### A target longitudinal speed of sound among crystals of space group C2/m that contain oxygen

Which of these 13 crystals of space group C2/m that contain oxygen has a longitudinal speed of sound of 6.46 km/s, give or take 0.09 km/s? We go through them one by one, computing the longitudinal speed of sound with MACE-MPA-0 in MACE. To start with, this is the volume per atom of each candidate from earlier calculations:

| candidate | volume per atom (Å³) |
|---|---|
| Ba2TiRuO6 | 13.757 |
| ZnAg2SnO4 | 14.209 |
| ScInO3 | 13.037 |
| La2AlNiO6 | 11.586 |
| CdCu2SnO4 | 14.747 |
| Ca10ZnCdO12 | 13.728 |
| AlGaCu2O4 | 10.895 |
| LaMg2TaO6 | 13.865 |
| Lu2ScAlO6 | 11.287 |
| YAl2Cu3O6 | 11.883 |
| KHf2RuO6 | 14.991 |
| Y2ScCu3O6 | 14.943 |
| TiRu3O8 | 10.919 |

What guides the choice is a trend in earlier results for crystals of space group C2/m that contain oxygen: where the volume per atom is larger, the longitudinal speed of sound is mostly lower.

1. Our first pick is ZnAg2SnO4. It comes out at 4.73 km/s.
2. We're below the target, so we pick Lu2ScAlO6, whose volume per atom of 11.287 Å³ is smaller. That gives 5.39 km/s.
3. Since that is too low, AlGaCu2O4, with a smaller volume per atom of 10.895 Å³, is next. Result: 6.50 km/s.

That matches the target of 6.46 km/s, so this is the crystal the search was after.